The question now is which of 14 point defects in crystals that contain silver has a substitution energy of −0.78 eV, to within 0.10 eV. I calculate the substitution energy with PBEsol in the unnamed code, one candidate at a time. Earlier calculations give me the change in volume per atom for each candidate, as follows.

| candidate | crystal structure | defect | change in volume (%) |
|---|---|---|---|
| Ag4SnBi | F-43m | Sb-doped, cell of 24 atoms | −0.52 |
| GaCd2AgTe4 | I-42m | Sn-doped, cell of 32 atoms | 2.07 |
| In2Ag3BiO6 | C2/m | Al-doped, cell of 36 atoms | −3.12 |
| YMgAg | P-62m | Sr-doped, cell of 27 atoms | 1.71 |
| MgInAg2F7 | Imma | Cd-doped, cell of 44 atoms | −0.83 |
| In5AgSe4S4 | P-42m | Al-doped, cell of 28 atoms | −1.60 |
| ZnAg2GeSe4 | I-4 | B-doped, cell of 40 atoms | −2.87 |
| Ag | P6_3/mmc | Mg-doped, cell of 48 atoms | 0.13 |
| GaAgO2 | R-3m | Pb-doped, cell of 52 atoms | 3.02 |
| AgAu3 | Cu3Au type | Cu-doped, cell of 32 atoms | −0.85 |
| Al7AgPt5Ru2 | Cm | Si-doped, cell of 45 atoms | −0.38 |
| FeAg2SnS4 | Fmm2 | Al-doped, cell of 32 atoms | −1.68 |
| Ag3Pt | Cu3Au type | Cd-doped, cell of 32 atoms | 0.32 |
| La3Ag4Sn4 | Immm | Sr-doped, cell of 33 atoms | 0.44 |

Among point defects in crystals that contain silver, a larger change in volume per atom has mostly gone with a higher substitution energy in earlier results, so I let that steer the search.

I start with Sn-doped GaCd2AgTe4, whose substitution energy comes out at 0.91 eV. Too high, then. I move to Cd-doped Ag3Pt, whose change in volume per atom is smaller at 0.32 %, and get −0.78 eV. The result lies within the tolerance of the target, which makes this the crystal I wanted.